Which biaxial strain in the (11-20) plane gives SiGe (P3m1) a mean nearest-neighbour distance of 2.34 Å, within 0.01 Å? Calculations with Tersoff in LAMMPS 22 Jul 2025 will tell us. Here the choice is fixed in advance: a run is possible at -3, -1.5, 0, +1.5 and +3 % and at no other setting.

We start at 0 % and get 2.38 Å.
So far the result is too high. We know that stretching a crystal usually moves its atoms apart. That points us to -1.5 %, which comes out at 2.36 Å.
A linear estimate from the last two runs points to about -3.0 %. Taking the nearest available setting, -3 %, we get 2.34 Å.
Here the result is inside the tolerance, and the search is done after three runs.